## Finding the strain along [001] under uniaxial stress that gives SiGe5N8 (Pm) the minimum direct gap we want

You wanted to know at which strain along [001] under uniaxial stress SiGe5N8 (Pm) has a minimum direct gap of 2.49 eV, to within 0.01 eV. I ran WC in GPAW at several settings to find out. These calculations start from structures that had already been relaxed with r2SCAN. The setup allows runs at -0.75, 0, +0.75 and +1.5 %, but not at any other setting.

First I tried +0.75 % and got 2.44 eV. Too low, but with only one run I couldn't tell which way to move. A second run at 0 % gave 2.48 eV. This lands close enough to the target of 2.49 eV, and the search ended after two runs.